For TiO2 (P4_2/mnm), we look for the biaxial strain in the (001) plane that gives an in-plane stress of -3.179 GPa within 0.500 GPa, using Buckingham calculations in LAMMPS 22 Jul 2025. We restrict the calculations to the settings -1, -0.5, +0.5 and +1 %, since the setup admits no others.

At +0.5 %, the first calculation yields 2.225 GPa. The current value is too high. Since more stretching needs more tensile stress, the search moves to -0.5 %, which gives -2.313 GPa. Not far enough yet. The next run goes on to -1 % and returns -4.712 GPa. The search ends without a match. Settings -1 % and -0.5 % sit next to each other and their results enclose -3.179 GPa, yet both miss the tolerance. The nearer one is -0.5 % at -2.313 GPa. Interpolating linearly between them gives roughly -0.68 %.